**Required pressure for a given change in volume per atom of HfTiPb2O6 (P4/mmm)**

This memo records a search for the pressure at which HfTiPb2O6 (P4/mmm) reaches a change in volume per atom of −0.8 %, give or take 0.1 %. All runs use PBEsol in VASP 6.6.1. Only the following settings can be run: 1.5, 3, 4.5 and 6 GPa.

My first setting was 3 GPa, which gives −1.6 %.

The value is below the target. With only one point I cannot tell which way to move, so I ran a second calculation at 1.5 GPa, which gives −0.8 %. That meets the target within tolerance. I ended the search after two runs.